Using VASP 6.6.1 with PBEsol, we search for the biaxial strain in the (001) plane at which AlGa2As2P (Pm) has a strain normal to the plane of 0.5 %, to within 0.1 %. Runs can be done at -2, -1, +1 and +2 %, but not at any setting in between or beyond.

A first calculation at +2 % yields −1.0 %. So far the value is too low. Since a crystal that is stretched in a plane usually gets thinner across it, the next setting to try is −1 %, which gives 0.5 %. That falls close enough to 0.5 %, and the search is done.